**Finding the strain along [001] under uniaxial stress that gives YAlO3 (Pnma) a chosen minimum direct gap**

Suppose we need the minimum direct gap of YAlO3 (Pnma) to be 5.595 eV, within 0.020 eV. We find the strain along [001] under uniaxial stress that achieves this by calculating with PBEsol in VASP 6.6.1 at one setting after another. Keep in mind that the search is limited to the settings -2, -1, 0, +1 and +2 %, because runs can only be carried out at these.

The first run, at +2 %, gives 5.502 eV. With the starting setting at one extreme and its result too low, the remaining options all lay in one direction. Following that direction, 0 % was run next and gave 5.682 eV. A linear estimate from the last two runs puts the target at roughly +1.0 %. The nearest setting available is +1 %, and the run there yields 5.597 eV. This meets the target within the tolerance, and the search stops here. All together, three runs were made.